# Searching among crystals with the wurtzite structure for a wanted maximum zone-centre phonon frequency without LO shift

Among 9 crystals with the wurtzite structure, I searched for the one whose maximum zone-centre phonon frequency without LO shift is 516.0 cm⁻¹, with a tolerance of 20.0 cm⁻¹. I calculated the maximum zone-centre phonon frequency without LO shift for each candidate in turn using PBEsol in Quantum ESPRESSO 7.5.

Earlier calculations give the bulk modulus for every candidate. I list them below.

```
candidate  bulk modulus (GPa)
AgCl                    38.61
AlAs                    72.30
AlN                    201.78
GaAs                    69.48
InAs                    55.35
MgSe                    47.62
MgO                    112.28
LiBr                    20.81
BAs                    141.35
```

I chose the next candidate based on earlier results for crystals with the wurtzite structure, where a higher bulk modulus usually comes with a higher maximum zone-centre phonon frequency without LO shift. The first candidate I calculated was AlN, and its maximum zone-centre phonon frequency without LO shift came out as 718.2 cm⁻¹. Since the result was above the target, I moved to a lower bulk modulus and tried BAs (141.35 GPa), which gave 702.0 cm⁻¹. Because the result was too high, I looked for a lower bulk modulus and chose AlAs at 72.30 GPa. I got 357.2 cm⁻¹. Using the last two results for a linear estimate, I expected the target at a bulk modulus of about 104.10 GPa. Among the remaining crystals, MgO with 112.28 GPa was the nearest, and its result was 519.3 cm⁻¹. So this is the crystal I was searching for, and I stopped at this point.